For In3SbAs2 (Cm), the biaxial strain in the (010) plane giving a mean nearest-neighbour distance of 2.656 Å within 0.001 Å is sought through LDA calculations in CP2K. Within this study, simulations are restricted to 0, +0.75, +1.5 and +2.25 %.

Initially, at +2.25 %, the value is 2.675 Å.
The value so far is too high. Since stretching a crystal usually moves its atoms apart, the next run uses +1.5 % and gives 2.666 Å.
Linear estimation from the last two points suggests about +0.67 %, so +0.75 % is run next, yielding 2.656 Å.
The result agrees with the target of 2.656 Å within the tolerance, and the search is complete.